# WMoSi2Ge2 (Cm): the density as a function of the biaxial strain in the (010) plane

For WMoSi2Ge2 (Cm), the density is to be brought to 9.37 g/cm³, within 0.03 g/cm³, by varying the biaxial strain in the (010) plane. Calculations with PET-OMAD-S in UPET 0.3.1 supply the values. Only the settings -1.2, 0, +1.2 and +2.4 % can be computed.

The first run, at 0 %, gives 9.46 g/cm³. It is established that stretching a crystal usually lowers its density. With the value so far too high, the search continues at +2.4 %. The result is 9.14 g/cm³. By a linear estimate from the two most recent runs, the target lies at about +0.7 %. At +1.2 %, the nearest available setting, the result is 9.30 g/cm³. No setting meets the tolerance. The target of 9.37 g/cm³ lies between the results for 0 % and +1.2 %, which are neighbouring settings, but neither result is close enough. The closer is +1.2 %, with 9.30 g/cm³. A straight line between the two results reaches the target at about +0.7 %.